### MnNi3 (Cu3Au type) and the strain along [111] under uniaxial stress needed for a target uniaxial stress

At which strain along [111] under uniaxial stress does the uniaxial stress of MnNi3 (Cu3Au type) reach 4.6 GPa, within 0.5 GPa? Calculations with MEAM in LAMMPS answer this. Each candidate setting must come from this list: -2, -1, +1 and +2 %.

The first run, at −2 %, gives −4.9 GPa.

The current value is too low. It is known that more stretching needs more tensile stress, so the search shifts to +1 % and finds 2.3 GPa.

A straight line through the last two runs reaches the target at about +2.0 %. The nearest available setting is +2 %, and it gives 4.6 GPa.

The value falls inside the tolerance around the target, which ends the search after three runs.